# Biaxial strain in the (001) plane as a control parameter for the mean nearest-neighbour distance of ZnTe (zinc blende)

The biaxial strain in the (001) plane at which the mean nearest-neighbour distance of ZnTe (zinc blende) reaches 2.663 Å, within 0.001 Å, was determined from PBE calculations performed with VASP. The available settings are restricted to -1.5, -1, -0.5 and 0 %.

A value of 2.668 Å resulted from the initial run at −1 %.
The value obtained so far was too high. Since stretching a crystal usually moves its atoms apart, the search moved to −1.5 %, which gave 2.664 Å.
This is within the tolerance, and the search was therefore ended.